Among 10 crystals of space group R-3m, one with a Debye temperature of 493.5 K is sought. The tolerance is 20.0 K. Calculations use LDA in VASP 6.6.1 and cover one candidate per run. The following table gives each candidate with its mean atomic mass, known beforehand.

```json
[
  {"candidate": "CuScO2", "mean atomic mass (u)": 35},
  {"candidate": "RbKSn2O3", "mean atomic mass (u)": 59},
  {"candidate": "Mg3ZnO4", "mean atomic mass (u)": 25},
  {"candidate": "CsYTe2", "mean atomic mass (u)": 119},
  {"candidate": "LiAlSe2", "mean atomic mass (u)": 48},
  {"candidate": "Ti2VB6", "mean atomic mass (u)": 24},
  {"candidate": "RbYTe2", "mean atomic mass (u)": 107},
  {"candidate": "Ca2Pt3O8", "mean atomic mass (u)": 61},
  {"candidate": "Cs2ICl", "mean atomic mass (u)": 107},
  {"candidate": "Si3Ge", "mean atomic mass (u)": 39}
]
```

For crystals of space group R-3m, earlier results link the mean atomic mass to the Debye temperature. A higher mean atomic mass mostly means a lower Debye temperature. Candidates are chosen accordingly.

1. The search starts with RbYTe2. The calculated Debye temperature is 197.9 K.
2. The value lies below the target. So the next candidate should have a lower mean atomic mass. Ca2Pt3O8 is chosen, at 61 u. Its result is 341.1 K.
3. Since the value is too low, LiAlSe2 follows. Its mean atomic mass of 48 u is lower. The calculation gives 385.5 K.
4. The last result is too low. A crystal with a lower mean atomic mass is next. This is CuScO2, with a mean atomic mass of 35 u. It gives 458.4 K.
5. The target should lie near a mean atomic mass of 29 u, by a straight line through the last two results. Mg3ZnO4 has 25 u, the nearest value left. The calculation gives 783.1 K.

Outcome: no crystal found. Range expected for the mean atomic mass: 25 u to 35 u. This range follows from the results so far and the search rule. No untried candidate lies within it. Closest result: 458.4 K, obtained for CuScO2. Runs made in total: five runs.